The question here is which of 12 crystals that contain lanthanum has an elastic constant C11 of 69.14 GPa, within 4.00 GPa. We calculate the elastic constant C11 for one candidate at a time with PET-OMat-S in UPET. Here is the mean nearest-neighbour distance of each candidate, taken from earlier calculations.

| candidate | mean nearest-neighbour distance (Å) |
|---|---|
| La2CoCuSb4 (P-4m2) | 2.9152 |
| LaHS (P4/nmm) | 2.6390 |
| La2PN (P4/mmm) | 2.8653 |
| La4TiAs4C (P-6m2) | 2.5099 |
| LaMo2B2 (I4/mmm) | 2.4577 |
| CaLaIn2 (I4/mmm) | 3.2851 |
| LaMnCoGe2 (I-4m2) | 2.5865 |
| LaCoNiGe2 (I-4m2) | 2.5536 |
| La2ScFeO6 (R-3) | 2.0898 |
| La2ZnAg (P4/mmm) | 3.2629 |
| LaVZn2 (P4/mmm) | 2.8085 |
| LaEuVPO8 (I-4m2) | 1.7826 |

In earlier results for crystals that contain lanthanum, the crystals with a lower elastic constant C11 were mostly the ones with a larger mean nearest-neighbour distance, so we use the mean nearest-neighbour distance to guide the search.

The first candidate is LaHS, and its elastic constant C11 comes out as 157.26 GPa.

That is too high. The next candidate, La2ZnAg, has a larger mean nearest-neighbour distance (3.2629 Å) and gives 71.89 GPa.

So this crystal matches within the tolerance, and the search stops here.